Biaxial strain in the (110) plane required for a target phonon-limited hole mobility at 300 K in AlBP2 (P-4m2)

For AlBP2 (P-4m2), the biaxial strain in the (110) plane that gives a phonon-limited hole mobility at 300 K of 482 cm²/(V s) within 30 cm²/(V s) is determined with PBEsol, using Quantum ESPRESSO 7.5. The mobility also draws on other calculations: HSE06 bands from VASP, and GGA electron–phonon couplings from Quantum ESPRESSO. The available settings are limited to -2.25, -1.5, -0.75 and 0 %.

A first run is made at 0 % and gives 400 cm²/(V s). -0.75 % was chosen next and gave 542 cm²/(V s). It was selected because the first run, made at an extreme setting, gave a value that was too low, which leaves only the settings on one side. 482 cm²/(V s) is bracketed by the results for -0.75 % and 0 %, two neighbouring settings, but neither result is within the tolerance, so no setting is found. The nearest result, 542 cm²/(V s), was obtained for -0.75 %. Interpolation along a straight line between the two gives about -0.43 %.